A series of WC calculations with SIESTA 5.4.2 was used to identify the strain along [100] under uniaxial stress at which the mean nearest-neighbour distance of ScAlIn2N4 (Cm) comes to 2.0236 Å, within 0.0005 Å. Calculations are available only at the following settings: -2, -1, 0, +1 and +2 %.

The first run, at 0 %, gives 2.0180 Å. Because stretching a crystal usually moves its atoms apart, a value that is too low indicates on which side the target lies. The next run was therefore made at +2 % and yielded 2.0237 Å. This agrees with the target of 2.0236 Å within the tolerance, and the search ends after two runs. Interpolation between the calculated points places the exact value of 2.0236 Å near +1.96 %.